### Determination of the pressure required for a target volume per atom in Sr2RuSnO6 (P4/mmm)

The pressure at which the volume per atom of Sr2RuSnO6 (P4/mmm) reaches 12.6 Å³, within 0.1 Å³, was determined from PBE calculations performed with VASP. Runs can be performed only at the settings 0, 2, 4 and 8 GPa, and no intermediate values are accessible.

A first run at 0 GPa gave 13.2 Å³. The value obtained so far was too high. Since pressure lowers the volume per atom, the search moved to 4 GPa, which gave 12.9 Å³. The target is reached at about 8.0 GPa according to a straight line through the last two results. At 8 GPa, the closest available setting, 12.6 Å³ was found. This is within the tolerance, and the search was therefore ended.